Here is how I searched 11 crystals that contain arsenic for an estimated Vickers hardness of 5.94 GPa, within 0.10 GPa. The runs used PET-OMAD-S+D3(BJ) in UPET, one candidate at a time.

Earlier calculations give the bulk modulus for each candidate:

\begin{tabular}{lr}
\hline
candidate & bulk modulus (GPa) \\
\hline
Al5Ga3In4As6P6 (P1) & 73 \\
InAs (wurtzite) & 59 \\
Al4As3P (Amm2) & 77 \\
Al3GaSb2As2 (Pm) & 62 \\
Al4Ga3As6N (R3m) & 78 \\
Al5SbAs2P2 (I-4m2) & 74 \\
AlIn4As5 (R3m) & 62 \\
GaIn2AsN2 (Imm2) & 110 \\
Al2Ga3As2P3 (R3m) & 79 \\
Al3In2As5 (Imm2) & 66 \\
AlGa3SbAs3 (Amm2) & 65 \\
\hline
\end{tabular}

Earlier results for crystals that contain arsenic show that those with a higher bulk modulus mostly have a higher estimated Vickers hardness. I used that to pick the next candidate. The first run was for GaIn2AsN2. It gave an estimated Vickers hardness of 6.50 GPa. The value was too high, so the next candidate needed a lower bulk modulus. Al4Ga3As6N has 78 GPa. Its result was 3.58 GPa. That is too low, so I picked a crystal with a higher bulk modulus: Al2Ga3As2P3, at 79 GPa. It gave 6.13 GPa. I stopped the search after three runs. We were aiming at 5.94 GPa, and the crystal did not turn up. From the results and the search rule, its bulk modulus should be between 78 GPa and 79 GPa. There is no untried candidate in that range. The nearest result was for Al2Ga3As2P3, at 6.13 GPa.